Among 12 crystals that contain selenium, a density of 5.845 g/cm³, within 0.090 g/cm³, is sought. Each candidate is calculated in turn with r2SCAN in VASP 6.6.1.

Known mean atomic mass of the candidates:

```
candidate      structure  mean atomic mass (u)
Cd7HgSe8            P3m1                 101.2
Zn2Hg3Te4Se         Imm2                 132.2
Zn2CdHgTe2Se2       Cmm2                 107.1
Pb8Se5S3            Pmm2                 134.3
MgPb2TeSe2         P-3m1                 120.7
Cd4SeS3               Pm                  78.1
Sc8TeSe7            C2/m                  65.0
MnSeO3              Pnma                  36.4
ZnSe              P6_3mc                  72.2
In4CdSb4Se            Cm                 113.8
InPbSe2           P4/mmm                 120.0
MgPb2Se2S           P3m1                 104.8
```

Within crystals that contain selenium, earlier results show mean atomic mass and density mostly rising together, a higher mean atomic mass with a higher density. This guides the search.

1. The first candidate is InPbSe2, with a density of 7.229 g/cm³.
2. This is too high, so the next candidate has a lower mean atomic mass: Cd4SeS3, with 78.1 u. It gives 4.932 g/cm³.
3. Following a linear estimate, the target should lie at a mean atomic mass of about 94.8 u. No remaining crystal is closer to this than Cd7HgSe8, at 101.2 u. Its result is 5.788 g/cm³.

This meets the target within the tolerance, so the search ends here with this crystal.